Lattice parameter a of RbI (rock salt) as a function of share of I replaced by F

We look for the share of I replaced by F that brings the lattice parameter a of RbI (rock salt) to 5.568 Å (tolerance 0.080 Å), calculating with PBEsol in VASP. Settings available for runs: 0, 25, 50, 75 and 100 %. Intermediate values are not covered.

We start at 25 % and obtain 7.092 Å. The value is too high. With a single point the direction is unclear, so we try 75 %, which gives 6.381 Å. Not far enough yet. Going further, to 100 %, gives 5.609 Å. The result lies within the tolerance, and the search ends after three runs.

The runs discussed on this page are summarised in the table below, in the order they were made.

```
share replaced (%)  a (Å)
25                  7.092
75                  6.381
100                 5.609
```